An electron affinity of 3.50 eV, within 0.05 eV, is the target for a search among 12 films that contain phosphorus. The calculations use PBE+D3 in SIESTA, one candidate after another. Structural relaxation preceded these calculations and used PBE. Earlier calculations give the band gap of each candidate:

| candidate | crystal structure | film | band gap (eV) |
|---|---|---|---|
| AlGa4P5(100) | I-4 | 17.4 Å | 1.19 |
| Al2GaP3(100) | I-4m2 | 5.8 Å | 0.45 |
| GaInAsP(11-20) | P3m1 | 6.2 Å | 1.11 |
| AlIn4As4P(11-20) | R3m | 4.3 Å | 1.82 |
| Ga5As3P2(11-20) | R3m | 8.0 Å | 1.20 |
| InBSbP(11-20) | P3m1 | 3.9 Å | 0.95 |
| GaAlP2(010) | Pmc2_1 | 20.2 Å | 1.37 |
| AlInP2(11-20) | R3m | 6.1 Å | 0.62 |
| Al3As2P(11-20) | P3m1 | 8.0 Å | 1.24 |
| GaP(110) | zinc blende | 11.7 Å | 1.18 |
| AlIn4P5(100) | Imm2 | 8.3 Å | 1.47 |
| Al5As4P(11-20) | R3m | 8.0 Å | 1.22 |

Earlier results for films that contain phosphorus show that those with a larger band gap mostly have a smaller electron affinity. This guides the choice among the candidates.

The first candidate is InBSbP(11-20), with an electron affinity of 4.04 eV. This is too high, so the next candidate has a larger band gap: AlIn4P5(100), at 1.47 eV. It gives 3.81 eV. Since the value lies above the target, AlIn4As4P(11-20) is chosen next for its larger band gap of 1.82 eV. It yields 3.41 eV. The search ends without a match. From the results so far and the rule that guided the search, the wanted crystal should have a band gap between 1.47 eV and 1.82 eV, yet no untried candidate falls in that range. The closest result was 3.41 eV, for AlIn4As4P(11-20).